The band gap of CaC2 (I4/mmm) was calculated with VASP at the PBEsol level for several values of the pressure, until a value of 0.69 eV was reached within 0.03 eV. Only the settings 0, 2, 4, 6 and 8 GPa could be sampled in the calculations.

At 0 GPa, a value of 1.05 eV was obtained.
The first run sat at the edge of the available settings and exceeded the target. The search therefore moved inward to 4 GPa, where the result was 0.78 eV.
Linear estimation from the last two runs gives approximately 5.3 GPa. The calculation was therefore performed at 6 GPa, the nearest setting available, and gave 0.67 eV.
This result agrees with the target within the tolerance, so that no further runs were required.